The goal is a formation energy of −2.667 eV/atom, within 0.100 eV/atom. There are 12 crystals of space group Pmm2 to choose from, and each is calculated with PBEsol in VASP only when needed.

Each candidate's mean atomic mass is given below. It does not need to be calculated:

```
candidate       mean atomic mass (u)
AlIn3SbAs3                        90
Ti3NbO8                           30
Ga3SbAsP                          73
In2Sb2As3P                        91
TaVGe2                            94
AlGaInAs3                         73
Ba2TiRuO6                         52
TiSiSnC                           52
IrRu3                            124
Hf3Si2Ge2SnO16                    46
AlGa3As3N                         59
In7BAs8                           88
```

The choice is guided by earlier results for crystals of space group Pmm2, where a higher formation energy is mostly found together with a higher mean atomic mass.

First, AlGa3As3N is calculated, giving −0.300 eV/atom. Since the result is too high, we pick a crystal with a lower mean atomic mass, namely Hf3Si2Ge2SnO16 (46 u), and get −2.623 eV/atom. Here the search ends, since this is the crystal we wanted.